Here we look for a thickness of a film with (100) faces that brings the density of states near the Fermi level of Si2GeC (P-4m2) to 0.136 states/eV per atom. The tolerance is 0.009 states/eV per atom. The runs use PBEsol in Quantum ESPRESSO 7.5. Only a fixed set of settings can be run: 5.2, 8.7, 12.2 and 15.6 Å.

At 15.6 Å, the first run gives 0.110 states/eV per atom. The first run sat at one end of the settings, and the value was too low. There is nowhere to go but the other way. So the next run uses 12.2 Å, which gives 0.132 states/eV per atom. Good, that is within the tolerance. No more runs are needed.